### Screening crystals that contain antimony for a target longitudinal speed of sound

Target: a longitudinal speed of sound of 3.77 km/s, within 0.05 km/s, among 10 crystals that contain antimony. Each candidate is calculated with MACE-MPA-0 in MACE, one after the other. The known mean atomic mass of the candidates is as follows.

| candidate | mean atomic mass (u) |
|---|---|
| Ni4Bi3Sb (P-6m2) | 122.9 |
| Al5BSb6 (P3m1) | 73.0 |
| InNiSb (half-Heusler) | 98.4 |
| Al3InSb4 (Pmm2) | 85.4 |
| Al8Sb4As3P (C2) | 59.9 |
| Al4Sb3As (P-43m) | 68.5 |
| In3Au3Sb2 (Pmm2) | 147.4 |
| Ga6Sb2P3N (P3m1) | 64.1 |
| Ca4SbAs (I4mm) | 59.5 |
| GaIn2SbAs2 (P-3m1) | 95.2 |

In crystals that contain antimony, the longitudinal speed of sound is mostly lower when the mean atomic mass is higher, as earlier results show. The search uses this trend to pick candidates.

Calculation of Al8Sb4As3P comes first and gives 5.19 km/s. The result lies above the target. Next is Ni4Bi3Sb, whose mean atomic mass of 122.9 u is higher, and the calculation gives 3.81 km/s. That is within the tolerance, which ends the search with this crystal.